Screening of crystals of space group P-3m1 that contain molybdenum for a target Fermi velocity

It was to be determined which of 11 crystals of space group P-3m1 that contain molybdenum has a Fermi velocity of 7.299 ×10⁵ m/s within 0.200 ×10⁵ m/s. Candidates were calculated one after the other using FLEUR at the PBE level. Structural relaxation had been performed with PBEsol before the calculations reported here.

The table below gives the previously known mean atomic mass of each candidate.

```
candidate  mean atomic mass (u)
NbMoN2                       54
VMoC2                        43
Nb2Mo                        94
HfMoC2                       75
TaMo2                       124
CrMoN2                       44
W2Mo                        155
AlMoN2                       38
NbMo2                        95
TiMoN2                       43
HfMoN2                       76
```

Earlier results for crystals of space group P-3m1 that contain molybdenum show that those with a higher mean atomic mass mostly have a higher Fermi velocity. This is used to guide the choice of candidates.

1. The search was started with Nb2Mo. Its Fermi velocity was found to be 5.590 ×10⁵ m/s.
2. Since the last result was too low, a candidate with a higher mean atomic mass was taken. For TaMo2 (124 u), 7.329 ×10⁵ m/s was obtained.

This crystal meets the tolerance and is recorded as the result of the search, which required two runs.